Question: for which pressure is the minimum optical phonon frequency of Cs2TeCl6 (Fm-3m) equal to 55.0 cm⁻¹, within 0.8 cm⁻¹? I settle it with calculations at the PBEsol level in the unnamed plane-wave code. Runs are only possible at 0, 1, 2 and 3 GPa.

My first calculation is at 0 GPa, and the result is 43.3 cm⁻¹.

Starting from the extreme setting gave a value that is too low, so I move inward to 2 GPa. The result is 55.4 cm⁻¹. With this I have met the target of 55.0 cm⁻¹ after two runs.